To find the biaxial strain in the (0001) plane that gives ReMo3Se4S4 (P-6m2) a density of 6.988 g/cm³ within 0.020 g/cm³, I ran PBE+D3(BJ) calculations in GPAW. Runs are possible only at -1, 0, +1 and +2 %.

Run one, at 0 %: 6.884 g/cm³.

The value so far is too low. Since stretching a crystal usually lowers its density, the next run was −1 %, which gave 6.996 g/cm³.

The result is within the tolerance. The search is finished after two runs.

Between the runs, interpolation gives 6.988 g/cm³ at about −0.93 %.